## Adjusting strain along [0001] under uniaxial stress to reach a set density for WMoTe4 (P-3m1)

Aim: find the strain along [0001] under uniaxial stress at which WMoTe4 (P-3m1) has a density of 8.53 g/cm³, within 0.01 g/cm³. Calculations with rev-vdW-DF2 in VASP 6.6.1. Only the following settings are open for runs: -2, -1, 0, +1 and +2 %.

At 0 % the first run gives 8.61 g/cm³. So far the value is too high. The next run uses +1 %, chosen because stretching a crystal usually lowers its density. It gives 8.53 g/cm³. That meets the target 8.53 g/cm³ within tolerance. Search stopped after two runs.